This entry finds the biaxial strain in its plane at which the ionisation energy of BiSbTe2Se (single layer) reaches 5.731 eV, within 0.009 eV. Calculations with HSEsol in VASP supply each value. The geometries rest on a prior relaxation with PBE, a different method from the one used for the values. Runs are possible at -1, 0, +1 and +2 % only.

The first run, at 0 %, gives 5.623 eV. This is below the target. One run does not show which way to move, so a second run follows at -1 %. It gives 5.551 eV.

The direction was wrong. The next run, at +1 % on the opposite side, gives 5.678 eV. A straight line through the two latest results meets the target near +1.8 %. The closest available setting is +2 %, which gives 5.733 eV. This meets the target of 5.731 eV within the tolerance, so no further run follows.